For GaBAsN (P-6m2), find the biaxial strain in the (0001) plane that gives a density of 4.600 g/cm³, within 0.008 g/cm³. Method PET-OMAD-S+D3(BJ), program UPET. The settings are limited to -1, -0.5, 0, +0.5 and +1 %.

At +1 % the result is 4.579 g/cm³. So far the value is too low. It is known that stretching a crystal usually lowers its density, so the next run uses 0 % and gives 4.659 g/cm³. The target lies between the results at 0 % and +1 %, so next is +0.5 %: 4.619 g/cm³. Between +0.5 % and +1 % the result crosses the target of 4.600 g/cm³, but both miss the tolerance, and there is no setting between them. Best result: 4.619 g/cm³, for +0.5 %. A straight line between the two reaches the target near +0.74 %.

The table lists each run in sequence.

<table>
<tr><th>strain (%)</th><th>density (g/cm³)</th></tr>
<tr><td>1</td><td>4.579</td></tr>
<tr><td>0</td><td>4.659</td></tr>
<tr><td>0.5</td><td>4.619</td></tr>
</table>